# Matching a target longitudinal speed of sound within crystals that contain zinc

Among 11 crystals that contain zinc, I searched for one with a longitudinal speed of sound of 5.264 km/s, to within 0.100 km/s, calculating candidates one by one with LDA in GPAW.

Earlier calculations give the following mean nearest-neighbour distance for the candidates:

\begin{tabular}{lrr}
\hline
candidate & structure & mean nearest-neighbour distance (Å) \\
\hline
LuZnSn & half-Heusler & 2.742 \\
ZrZnCu2 & Heusler & 2.621 \\
LaZn & CsCl type & 3.156 \\
MgZn2Se3 & I-4m2 & 2.435 \\
Mg3ZnO4 & Pm-3m & 2.087 \\
MgZnSeS & P3m1 & 2.388 \\
Zn2TeSe & P3m1 & 2.456 \\
CaZn3O4 & Pm-3m & 2.175 \\
Na4MgZn3As4 & I-42m & 2.685 \\
CaZnSbF & P4/nmm & 2.500 \\
ZnTe & zinc blende & 2.588 \\
\hline
\end{tabular}

In earlier results for crystals that contain zinc, the mean nearest-neighbour distance and the longitudinal speed of sound mostly move in opposite directions, with a larger mean nearest-neighbour distance usually meaning a lower longitudinal speed of sound. This guides my choice.

1. The first run, on LuZnSn, gives 3.575 km/s.
2. Too low, so I move to a smaller mean nearest-neighbour distance and pick MgZn2Se3 (2.435 Å). The result is 4.490 km/s.
3. Drawing a straight line through the two most recent results, the target corresponds to a mean nearest-neighbour distance of roughly 2.175 Å. Of the candidates left, CaZn3O4 (2.175 Å) is nearest, and its result is 6.922 km/s.
4. The last two results define a straight line that reaches the target at a mean nearest-neighbour distance of about 2.352 Å. Of the candidates not yet calculated, MgZnSeS (2.388 Å) is closest, and its result is 4.969 km/s.

This entry ends the search. Judging by the computed values and the rule I followed, the target crystal would need a mean nearest-neighbour distance from 2.175 Å to 2.388 Å. I could not find an untried candidate within those bounds. Of all results, MgZnSeS's 4.969 km/s was the closest.